## Tuning the minimum direct gap of SiO2 (rutile) by strain along [110] under uniaxial stress

Sought: the strain along [110] under uniaxial stress at which SiO2 (rutile) has a minimum direct gap of 6.41 eV, within 0.02 eV. Calculated with r2SCAN in the unnamed code. The available settings are limited to -1.2, 0, +1.2 and +2.4 %.

Starting at 0 % gives 6.51 eV. Too high. With one run the direction is unknown, so a second run is made at -1.2 %: 6.62 eV. A linear estimate through the last two results gives about +1.1 %. Nearest available is +1.2 %: 6.40 eV. That is close enough to the target, so the search stops here.